Calculations with revPBE in GPAW are used to search 10 crystals of two elements for a band gap of 2.4 eV, within 0.2 eV. One candidate is calculated at a time. The geometries were taken from an earlier relaxation with PBEsol. The mean atomic mass of each candidate is already known and is listed below.

| candidate | mean atomic mass (u) |
|---|---|
| NiSb2 (Pnnm) | 101 |
| MnF2 (rutile) | 31 |
| RbS2 (I4/mmm) | 50 |
| Sn3N4 (P6_3/m) | 59 |
| TiO2 (P6_3/mmc) | 27 |
| Zr3Au (Pm-3n) | 118 |
| SiO2 (P6_3/mmc) | 20 |
| SnO2 (P6_222) | 50 |
| HfO2 (P2_1/c) | 70 |
| PbS (rock salt) | 120 |

For crystals of two elements, earlier results indicate that the band gap is mostly smaller where the mean atomic mass is higher. This trend is used to select the next candidate.

For RbS2, the first candidate, the calculated band gap is 0.0 eV. The result lies below the target, so SiO2 is taken next because of its lower mean atomic mass of 20 u. It gives 5.7 eV. Using a linear estimate from the last two results, the target corresponds to a mean atomic mass of about 37 u. MnF2 is closest with 31 u, and its calculation yields 2.3 eV. This is the crystal that was sought, and the search ends.